Search of crystals that contain bismuth for a wanted minimum direct gap

It was to be found which of 12 crystals that contain bismuth reaches a minimum direct gap of 1.00 eV, within 0.08 eV. For this, the candidates were calculated one at a time with rVV10, using the unnamed code. The volume per atom of each candidate is known from earlier calculations and is listed below.

```
candidate           volume per atom (Å³)
Sr2TaBiO6 (Pmm2)                  17.106
GeBi2Sb2Te7 (P3m1)                33.938
Ca2TaBiO6 (Pmm2)                  16.773
Bi4Sb2Te9 (C2/m)                  35.661
GeBi3SbTe7 (P3m1)                 34.344
Bi5SbTe9 (Cm)                     35.834
GeSnBi4Te8 (P-1)                  34.785
Bi3SbTe6 (Cm)                     35.673
BiBrO (Pnma)                      22.640
SiBiTe3 (R-3)                     34.321
BiTeCl (P6_3mc)                   33.602
BiTeI (P6_3mc)                    39.217
```

Earlier results for crystals that contain bismuth show that those with a larger volume per atom mostly have a smaller minimum direct gap, and this was used to guide the choice of candidates. First, Bi4Sb2Te9 was calculated, with a result of 0.16 eV. Too low, so the search moved to a smaller volume per atom, choosing BiTeCl at 33.602 Å³. It gave 1.01 eV. With this value the target of 1.00 eV is reached within the tolerance, and this crystal was taken as the answer after two runs.